In4TeSeS2 (P3m1): density as a function of biaxial strain in the (0001) plane

The question addressed was at what biaxial strain in the (0001) plane the density of In4TeSeS2 (P3m1) would be 5.125 g/cm³, with a tolerance of 0.005 g/cm³. It was answered by a series of PBE+D3(BJ) calculations in Quantum ESPRESSO. No settings other than 0, +0.5, +1 and +1.5 % could be used for the runs.

Starting at 0 %, the calculation gave a value of 5.157 g/cm³.

The current value was too high, and because stretching a crystal usually lowers its density, the search turned to the side this implied. At +0.5 % the result was 5.125 g/cm³. This met the target of 5.125 g/cm³ within the tolerance, and no further runs were made.